This search determines the thickness of a hydrogen-capped film with (001) faces that brings the minimum direct gap of Si (diamond) to 1.637 eV, within 0.090 eV. Calculations use GLLB-SC and are performed in GPAW. Atomic positions and cell parameters were taken from a preceding PBEsol relaxation. Runs are available only at the following settings: 4.1, 9.5, 14.9 and 20.4 Å.

The initial calculation at 4.1 Å yields 3.944 eV. The first run used a setting at one end of the available range and gave a value above the target. Only settings on one side remain. The next run uses 14.9 Å and gives 1.640 eV. The tolerance is met. No further runs are made.